At which strain along [010] under uniaxial stress does the volume per atom of NiPtSi2 (Pmc2_1) reach 13.645 Å³, within 0.009 Å³? Calculations with r2SCAN in VASP 6.6.1 answer this. Calculations can be done at 0, +1.2, +2.4 and +3.6 % and at no other setting.

The first run, at 0 %, gives 13.465 Å³. It is known that stretching a crystal usually gives it more volume. With the current value too low, the search continues at +1.2 %, which yields 13.525 Å³.

The last two runs, joined by a straight line, point to about +3.6 %. At +3.6 %, the nearest setting available, the result is 13.647 Å³. With this value the target of 13.645 Å³ is met, and no further run is needed.